## A search among crystals of space group Pmm2 for a chosen transverse speed of sound

The question was which of 11 crystals of space group Pmm2 has a transverse speed of sound of 2.259 km/s, within 0.100 km/s. The transverse speed of sound had to be calculated with PBEsol in the unnamed code for one candidate at a time.

The following table gives the mean nearest-neighbour distance of the candidates, taken from earlier calculations.

```
candidate,mean nearest-neighbour distance (Å)
MgZn5Se6,2.45
NbMoN2,2.19
TiNb3N4,2.16
ZnHgSeS,2.42
Ti2VWSi4,2.56
TaVN2,2.12
LuZrHf2,3.13
Al2In4AsP5,2.47
Ta2WMoC4,2.21
TaMoCN,2.20
HfTi2WO8,1.88
```

To choose the next candidate, I relied on earlier results for crystals of space group Pmm2: those with a larger mean nearest-neighbour distance mostly show a lower transverse speed of sound. For NbMoN2, the first candidate, the result was 4.874 km/s. To bring the value down, the next crystal needed a larger mean nearest-neighbour distance. I took Ti2VWSi4, with 2.56 Å, and the result was 2.814 km/s. That is too high, so I took a crystal with a larger mean nearest-neighbour distance next: LuZrHf2, with a mean nearest-neighbour distance of 3.13 Å. It gave 2.212 km/s. The search can stop here, as this crystal matches the target value, 2.259 km/s.